For Ta (bcc), the strain along [110] under uniaxial stress is sought at which the volume per atom equals 18.148 Å³ to within 0.008 Å³. The runs use r2SCAN in VASP. Calculations can be done at 0, +0.8, +1.6 and +2.4 % and at no other setting.

The first value, obtained at 0 %, is 18.101 Å³. It is known that stretching a crystal usually gives it more volume. With the current value too low, the search continues at +0.8 %, which yields 18.148 Å³. With this value the target of 18.148 Å³ is met, and no further run is needed.